# Search among crystals of four elements for a target bulk modulus

Among 11 crystals of four elements, a bulk modulus of 51.38 GPa, within 7.00 GPa, is sought. Each candidate is calculated in turn with LDA in VASP.

For each candidate, the mean nearest-neighbour distance from earlier calculations is:

| candidate | structure | mean nearest-neighbour distance (Å) |
|---|---|---|
| LiHf2BiO6 | Fm-3m | 2.182 |
| YScGaN3 | P3m1 | 2.220 |
| TaNbB2O8 | I-4m2 | 1.555 |
| Sr2HfTiO6 | P4mm | 2.069 |
| Li2TaSbO6 | R3 | 1.949 |
| AlGaSbP | P3m1 | 2.422 |
| ZnCd3Te2Se2 | Cmm2 | 2.558 |
| MgZrAlIr | F-43m | 2.752 |
| AlTlAsP | Pmm2 | 2.450 |
| LuTaSi2O8 | I-4m2 | 1.707 |
| Cs2NaAlF6 | Fm-3m | 2.108 |

Within crystals of four elements, earlier results show mean nearest-neighbour distance and bulk modulus mostly moving in opposite directions, a larger mean nearest-neighbour distance with a lower bulk modulus. This guides the search.

The search starts with Li2TaSbO6, which gives 150.32 GPa.

The value lies above the target, so AlGaSbP is chosen for its larger mean nearest-neighbour distance, 2.422 Å. It yields 69.54 GPa.

The last two results, joined by a straight line, suggest a mean nearest-neighbour distance of about 2.528 Å. The nearest candidate still available is ZnCd3Te2Se2 at 2.558 Å. It gives 54.09 GPa.

That is close enough to the target, and this crystal is the one looked for.